We look for a crystal among 11 crystals with the antifluorite structure whose elastic constant C44 is 4.77 GPa, to within 1.00 GPa. Each candidate is calculated separately with PBE, using Quantum ESPRESSO 7.5.

For each candidate, the mean nearest-neighbour distance is known from previous calculations, as listed here.

```
candidate  mean nearest-neighbour distance (Å)
Ga2Pt                                    2.604
Li2S                                     2.471
Al2Pd                                    2.573
Na2O                                     2.428
Na2S                                     2.842
Ga2Au                                    2.684
Al2Cu                                    2.502
Sr2Si                                    3.306
Li2Se                                    2.598
Cs2S                                     3.555
K2O                                      2.795
```

Previous results for crystals with the antifluorite structure suggest a rule we can use here: a larger mean nearest-neighbour distance mostly comes with a lower elastic constant C44. We pick candidates accordingly. The first calculation, for Na2S, gives 17.21 GPa. That is too high, so a crystal with a larger mean nearest-neighbour distance is next: Sr2Si, with a mean nearest-neighbour distance of 3.306 Å. It gives 13.17 GPa. The value exceeds the target. A candidate with a larger mean nearest-neighbour distance is Cs2S (3.555 Å), and its result is 4.15 GPa. The search ends with Cs2S, whose value of 4.15 GPa meets the target of 4.77 GPa, after three runs.